This brief looks among 11 crystals of two elements for one with an extinction coefficient at 193 nm of 2.074, with a tolerance of 0.090. Runs use r2SCAN+rVV10 in VASP 6.6.1, one candidate at a time.

The table below lists the band gap of every candidate, taken from earlier calculations.

\begin{tabular}{lr}
\hline
candidate & band gap (eV) \\
\hline
SnS2 (P6\_3mc) & 1.6 \\
TiSe5 (Cmcm) & 0.0 \\
TiPt (CsCl type) & 0.0 \\
NbPt (CsCl type) & 0.0 \\
VPt (CsCl type) & 0.0 \\
SnS (Cmcm) & 0.3 \\
GeH4 (P2\_12\_12\_1) & 6.3 \\
Se2C (Cmce) & 2.0 \\
Te2C (Cmce) & 0.6 \\
PbS (Cmcm) & 1.3 \\
CO2 (Cmce) & 7.2 \\
\hline
\end{tabular}

I rely on a trend from earlier results for crystals of two elements: those whose band gap is larger mostly have an extinction coefficient at 193 nm that is lower. The first candidate is VPt, and its extinction coefficient at 193 nm comes out as 2.285. Above the target, so the next candidate should have a larger band gap. SnS, at 0.3 eV, gives 2.116. This is the crystal I was looking for, so the search ends here.